This memo describes a search for the share of Y replaced by Ti at which YN (rock salt) has a longitudinal speed of sound of 9.49 km/s, with a tolerance of 0.10 km/s. The calculations use PET-OMAD-S in UPET 0.3.1. Only the following settings can be evaluated: 0, 25, 75 and 100 %.

The first run, at 75 %, gives 9.07 km/s.

The value is too low, and one run alone does not indicate the direction of change. A second run at 0 % gives 7.30 km/s.

A linear estimate from the last two runs places the target near 93 %. The run is therefore made at 100 %, the closest available setting, and gives 9.55 km/s.

This satisfies the tolerance, and the search is concluded.